## The band gap of SiC (zinc blende) as a function of biaxial strain in the (111) plane

For SiC (zinc blende), the task is to locate the biaxial strain in the (111) plane that gives a band gap of 1.119 eV, with a tolerance of 0.009 eV. The runs are done with PBEsol in Quantum ESPRESSO. The calculations can only be run at the following settings: 0, +1, +2 and +3 %.

Our first run is at 0 %. It gives 1.244 eV. Since the first run, made at the end of the range, gave a value that was too high, every setting that could lower it lies on the same side. We take +1 % next and find 1.179 eV. From a straight line through the two latest points, the target should lie near +1.9 %. The closest setting available, +2 %, yields 1.119 eV. This is within the tolerance of the target, so the search ends here.